The task is to find which of 11 sheets that contain bismuth has an ionisation energy of 7.44 eV, within 0.10 eV. The ionisation energy is calculated for one candidate at a time with PBE+D3(BJ) in VASP.

From previous calculations, the following values of the band gap are known for the candidates.

| candidate | form | band gap (eV) |
|---|---|---|
| Bi2Se2S | 3 layers | 0.4 |
| LaBiS2O | single layer | 0.9 |
| MnBiSbTe4 | single layer | 0.4 |
| Bi2S2O | 2 layers | 0.7 |
| Bi2TeSe2 | parallel, Se over Bi | 0.8 |
| Bi4Te3S3 | 2 layers | 0.4 |
| Bi2Te3 | parallel, Te over Bi | 0.7 |
| LiBiCl4 | 2 layers | 2.9 |
| MnBi2Te4 | turned 180°, Te over Te | 0.5 |
| BiBr3 | 2 layers | 2.8 |
| AgBiP2Se6 | 2 layers | 1.4 |

The choice is guided by a trend seen in earlier results for sheets that contain bismuth: where the band gap is larger, the ionisation energy is mostly higher as well.

The search began with MnBiSbTe4. Its ionisation energy came out as 4.46 eV. The value lies below the target. The next calculation was for LiBiCl4, which has a larger band gap (2.9 eV), and the result was 7.45 eV. This identifies the crystal in question, and no further candidates were examined.